Search over pressure for a target lattice parameter a of Ta (bcc)

Target: a lattice parameter a of 3.190 Å (tolerance 0.004 Å) for Ta (bcc), to be reached by adjusting the pressure. Method AM05, code VASP. Only the settings 0, 5, 10 and 20 GPa are available for runs.

The first run, at 10 GPa, gives 3.229 Å. Pressure usually shortens the lattice parameters. With the value too high, 20 GPa is the next setting, and it yields 3.189 Å. This matches the target within tolerance. Two runs in total.